I search 12 crystals of space group Pm-3m for a linear thermal expansion coefficient at 300 K of 15.4 ×10⁻⁶/K ± 1.0 ×10⁻⁶/K, calculating one candidate after another with PET-OMAD-S in UPET. I start from the bulk moduli of the candidates, which earlier calculations provide:

```
candidate  bulk modulus (GPa)
Na4ICl3                  21.7
Ba3SrS4                  44.9
TiAl3N4                 257.6
Zr3NbC4                 227.4
Mg3CdO4                 153.2
Y4SbP3                   89.7
Zr3InN4                 220.0
K8Se3S                   17.7
Sc3HfN4                 205.6
Sc4BiSb3                 66.7
RbK3Br4                  14.8
ScAl3N4                 248.7
```

I rely on a trend from earlier results for crystals of space group Pm-3m: those whose bulk modulus is higher mostly have a linear thermal expansion coefficient at 300 K that is smaller.

The first candidate is K8Se3S, and its linear thermal expansion coefficient at 300 K comes out as 32.0 ×10⁻⁶/K. Too high. I pick Mg3CdO4, with a higher bulk modulus of 153.2 GPa, and get 13.5 ×10⁻⁶/K. That is too low, so I turn to a crystal with a lower bulk modulus: Sc4BiSb3, at 66.7 GPa. It gives 12.5 ×10⁻⁶/K. Contrary to the rule of thumb, the result for Sc4BiSb3 drifted away from the target. The bulk modulus is not the only factor. Since the value falls short, I move to a lower bulk modulus and choose Ba3SrS4 (44.9 GPa). The result is 15.4 ×10⁻⁶/K. That puts it within the tolerance of the target, so this is the crystal sought, found after four runs.